**Finding the thickness of a film with (010) faces at which Ni2AgAu (C2/m) reaches a target net spin moment per atom**

The question: at which thickness of a film with (010) faces does the net spin moment per atom of Ni2AgAu (C2/m) reach 0.33 μB, within 0.01 μB? We answer it with PBE calculations in VASP 6.6.1. Only 4.2, 5.5, 6.9 and 8.3 Å can be used as settings.

At 8.3 Å, the first run gives 0.24 μB. As the first run was made at an end of the range and fell short, there is just one direction left to explore. Trying 5.5 Å gives 0.29 μB. The direction is right, so we keep going. At 4.2 Å, the result is 0.33 μB. This is within the tolerance. The search ends after three runs.